Finding the right pressure for the volume per atom of LiI (rock salt)

Our aim was to tune the pressure until the volume per atom of LiI (rock salt) came within 0.20 Å³ of 25.90 Å³. All runs were done in UPET with PET-OMat-S. The calculations could be done at 0, 1, 2, 3 and 4 GPa only.

We started at 0 GPa and got 27.22 Å³. Since pressure lowers the volume per atom and our value was too high, it made sense to try 1 GPa next. That run gave 25.99 Å³. This meets the target of 25.90 Å³ within the tolerance, which ends the search.